We want to find the pressure at which TiTaRu2 (P4/mmm) has a volume per atom of 14.87 Å³, to within 0.02 Å³, using PBEsol calculations in SIESTA 5.4.2. Calculations are available only at the following settings: 0, 2, 4 and 8 GPa.

A first calculation at 2 GPa yields 14.75 Å³.

With the result too low, we can rely on a simple physical fact: pressure lowers the volume per atom. The setting that this suggests next is 0 GPa, and it gives 14.86 Å³. With that, the target is met within the tolerance, and the search ends.